### Looking for the share of Sn replaced by Pb that gives SiGeSn (Cm) the wanted maximum zone-centre vibration frequency

This search looks for the share of Sn replaced by Pb that brings the maximum zone-centre vibration frequency of SiGeSn (Cm) to 349.81 cm⁻¹ (tolerance 0.50 cm⁻¹). Calculations use MACE-MPA-0 in MACE. The available settings are limited to 25, 50, 75 and 100 %, and the answer must be sought among these.

First run at 75 %: 346.89 cm⁻¹. That is too low, and one run doesn't show which way to go, so we tried 25 % next. It gives 356.26 cm⁻¹.

Going by a linear estimate, about 59 %. The nearest setting is 50 %, giving 349.52 cm⁻¹. That matches 349.81 cm⁻¹ within the tolerance. Search finished.